**A search among crystals of space group C2/m for a chosen band gap**

In this section I look among 11 crystals of space group C2/m for one whose band gap is 4.425 eV, to within 0.200 eV. Each candidate was calculated in turn with AM05, using SIESTA 5.4.2. Before these calculations, I relaxed the structures with a different method, r2SCAN.

To guide the search, I use the mean atomic mass, which is known for all candidates and given below.

| candidate | mean atomic mass (u) |
|---|---|
| NiCuAg2Sn4 | 102 |
| TaVSi4 | 57 |
| Cu5Pt | 85 |
| LuYSi2O7 | 39 |
| Hf6CN5 | 96 |
| Sc2Si2O7 | 23 |
| Al2AgAuO4 | 53 |
| Ba2Na4SrCaBi4 | 111 |
| GaCuSiO4 | 32 |
| HfSn3O8 | 55 |
| HfSi3O8 | 33 |

In earlier results for crystals of space group C2/m, the mean atomic mass and the band gap have mostly moved in opposite directions, a higher mean atomic mass going with a smaller band gap. I follow this trend in picking the next candidate.

I began with HfSi3O8, for which the band gap comes out as 3.326 eV. Too low. The next choice is therefore Sc2Si2O7, with a lower mean atomic mass of 23 u. Its result is 4.323 eV. This crystal is the one sought, and two runs were enough to find it.